Exercise: searching films with (010) faces for a wanted ionisation energy

Which crystal has an ionisation energy of 6.217 eV, within 0.100 eV? There are 15 films with (010) faces to choose from. We calculate the ionisation energy for one at a time, with PBE0@PBE in GPAW. All structures were first relaxed. This was done with PBE.

Each candidate's band gap is known from earlier calculations and is shown in the table.

```json
[
  {"candidate": "Al2AsP(010)", "crystal structure": "Cm", "film": "6.0 Å", "band gap (eV)": 1.7},
  {"candidate": "Si2N2O(010)", "crystal structure": "Cmc2_1", "film": "8.3 Å", "band gap (eV)": 5.2},
  {"candidate": "Ga5AsP4(010)", "crystal structure": "Cm", "film": "7.9 Å", "band gap (eV)": 2.6},
  {"candidate": "SiO2(010)", "crystal structure": "Cc", "film": "8.8 Å", "band gap (eV)": 4.3},
  {"candidate": "GaAlN2(010)", "crystal structure": "Cm", "film": "6.3 Å", "band gap (eV)": 4.2},
  {"candidate": "Ge2SnN4(010)", "crystal structure": "P2_1/m", "film": "8.1 Å", "band gap (eV)": 1.8},
  {"candidate": "SnSiO4(010)", "crystal structure": "Cmmm", "film": "13.0 Å", "band gap (eV)": 3.8},
  {"candidate": "Zn2SeS(010)", "crystal structure": "Pmc2_1", "film": "6.8 Å", "band gap (eV)": 3.6},
  {"candidate": "GeSnN2(010)", "crystal structure": "Ima2", "film": "11.7 Å", "band gap (eV)": 1.9},
  {"candidate": "Ca2HF3(010)", "crystal structure": "–", "film": "8 Å, H at the surface", "band gap (eV)": 5.5},
  {"candidate": "Zn2CdSe3(010)", "crystal structure": "Imm2", "film": "6.2 Å", "band gap (eV)": 3.2},
  {"candidate": "Li3Zn2SbO6(010)", "crystal structure": "C2/m", "film": "9.2 Å", "band gap (eV)": 4.8},
  {"candidate": "YTaO4(010)", "crystal structure": "P2/c", "film": "11.1 Å", "band gap (eV)": 6.8},
  {"candidate": "GeO2(010)", "crystal structure": "Pbcn", "film": "10.8 Å", "band gap (eV)": 3.6},
  {"candidate": "AlGa2As3(010)", "crystal structure": "Imm2", "film": "18.3 Å", "band gap (eV)": 2.3}
]
```

Earlier results for films with (010) faces show that those with a larger band gap mostly have a higher ionisation energy. We use this to choose the next candidate.

The first candidate is SnSiO4(010). Its ionisation energy comes out as 9.012 eV.

Too high. We move to a smaller band gap and choose Al2AsP(010) (1.7 eV). This gives 6.241 eV.

This crystal is the one we were looking for.